# Bulk modulus of crystals of space group R3m: search for a set value

Question: which of the 14 crystals of space group R3m has a bulk modulus of 54.07 GPa, within 7.00 GPa? The bulk modulus is calculated with PBEsol in the unnamed plane-wave code, one candidate at a time.

For each candidate, the mean nearest-neighbour distance is already available from earlier calculations:

\begin{tabular}{lr}
\hline
candidate & mean nearest-neighbour distance (Å) \\
\hline
ZnAlAsS & 2.356 \\
B7Sb2As2P3 & 2.029 \\
Ti7VC4 & 2.049 \\
Sc3GaInN5 & 2.214 \\
Be3CdSeS3 & 2.168 \\
ZrNbMoC2 & 2.179 \\
MgGaInS4 & 2.432 \\
Zr2AuRhSn2 & 2.691 \\
MgCd4Te5 & 2.803 \\
BaZn2Ni & 2.613 \\
Al3In2As2P3 & 2.428 \\
NbVPC & 2.196 \\
InHgPSe & 2.528 \\
AlGa3Cd4As4S4 & 2.406 \\
\hline
\end{tabular}

In earlier results for crystals of space group R3m, the bulk modulus is mostly lower where the mean nearest-neighbour distance is larger. This is used to select among the candidates.

For Ti7VC4, the first candidate, the bulk modulus is 146.87 GPa.

Since the last result is too high, the next candidate has a larger mean nearest-neighbour distance: ZnAlAsS, at 2.356 Å, giving 72.43 GPa.

A straight line through the last two results puts the target at a mean nearest-neighbour distance of about 2.432 Å. Nearest among those left: MgGaInS4 (2.432 Å), which gives 71.51 GPa.

Too high, so a crystal with a larger mean nearest-neighbour distance is next: InHgPSe, with mean nearest-neighbour distance 2.528 Å. It gives 58.74 GPa.

The result matches the target 54.07 GPa, so this is the crystal looked for. The search stops after four runs.